# SnO2 (Pbcn): volume per atom against biaxial strain in the (010) plane

The goal is a volume per atom of 11.89 Å³ for SnO2 (Pbcn), within 0.03 Å³. The setting varied is the biaxial strain in the (010) plane. Calculations use PET-MAD-S 1.6 in UPET. Only the settings -2, -1, 0, +1 and +2 % are available for runs.

Run one uses -2 %. It yields 11.63 Å³. The value so far is too low. Since stretching a crystal usually gives it more volume, the next setting is taken from the side this points to. That setting is -1 %. It gives 11.75 Å³. The last two results define a straight line. This line meets the target at about +0.2 %. The next run uses the nearest setting, 0 %, and gives 11.87 Å³. The target of 11.89 Å³ is reached within the tolerance. The search stops after three runs.

The table below lists all runs described above, in the order in which they were made.

```
strain (%),volume per atom (Å³)
-2,11.63
-1,11.75
0,11.87
```